Searching crystals that contain strontium for a target bulk modulus

Which of 9 crystals that contain strontium has a bulk modulus of 125.91 GPa, within 6.00 GPa? Each candidate is calculated in turn. The calculations use PBEsol in the unnamed plane-wave code. The table below shows the mean nearest-neighbour distance for each candidate. These values come from earlier calculations.

```
candidate      structure  mean nearest-neighbour distance (Å)
SrMgGe             P-6m2                                 2.92
SrPd5             P6/mmm                                 2.74
SrCaRu2O6         P4/mmm                                 2.10
SrMgSi             P-6m2                                 2.90
BaSrPCl           P4/mmm                                 3.12
Ba2SrCaAg4Bi4       C2/m                                 3.03
SrCaGe2O6           Pmma                                 2.03
SrCaSn2O6         P4/mmm                                 2.18
SrYbMg4Sb4          P2/m                                 2.92
```

Earlier results for crystals that contain strontium show a trend. Those with a larger mean nearest-neighbour distance mostly have a lower bulk modulus. This guides the choice. The rule applies only to crystals that contain strontium. The search starts with SrMgGe. The result is 36.45 GPa. The result is too low. Next comes SrCaRu2O6, with a smaller mean nearest-neighbour distance of 2.10 Å. Its value is 187.29 GPa. The result is above the target. So a crystal with a larger mean nearest-neighbour distance comes next: SrPd5, at 2.74 Å. It yields 129.83 GPa. That is the crystal looked for. No further candidates are needed.